Among 15 crystals that contain boron, which one reaches a shear modulus of 285.6 GPa, to within 8.0 GPa? Candidates are calculated one by one with LDA in CP2K 2026.2. The following table shows the volume per atom of the candidates, as obtained in earlier calculations.

| candidate | structure | volume per atom (Å³) |
|---|---|---|
| AlB3P2N2 | P-6m2 | 12.762 |
| TiB2 | P6/mmm | 8.156 |
| Sc3SnB | Pm-3m | 18.844 |
| B2PN | P-4m2 | 8.429 |
| InBN2 | P-4m2 | 9.774 |
| GaBSb2 | P3m1 | 22.327 |
| GaBP2 | R3m | 15.355 |
| BPS4 | I-4 | 17.773 |
| Al3BAs2P2 | Pmm2 | 18.750 |
| B4PN3 | P-6m2 | 10.397 |
| BSb | zinc blende | 17.451 |
| BP | P-6m2 | 15.461 |
| B4SbAsP2 | Pmm2 | 13.174 |
| GaB2P3 | Imm2 | 13.722 |
| BAsO4 | I-4 | 10.976 |

For crystals that contain boron, those whose volume per atom is larger have mostly had a shear modulus that is lower, according to earlier results. That guides which candidate comes next.

1. I start with B4SbAsP2, which gives 135.1 GPa.
2. The result is below the target. I turn to a crystal with a smaller volume per atom, TiB2 (8.156 Å³), which gives 284.2 GPa.

So this is the crystal that fits the target of 285.6 GPa. The search ends after two runs.